At which pressure does the width of the top valence band of ZnSiP2 (chalcopyrite) reach 1.68 eV, within 0.04 eV? Calculations with PBE in the unnamed code answer this. The choice is limited to -1, 0, 3, 7, 9, 15, 30 and 50 GPa, since runs are possible only there.

The search starts at 7 GPa, which gives 1.34 eV. The value is too low. With one run the direction is unknown, so a second is made at 9 GPa, giving 1.38 eV.

Through the last two results, a straight line meets the target at about 24.0 GPa, so the next run is at 30 GPa. It gives 1.70 eV. The result is within the tolerance, and no further run is needed.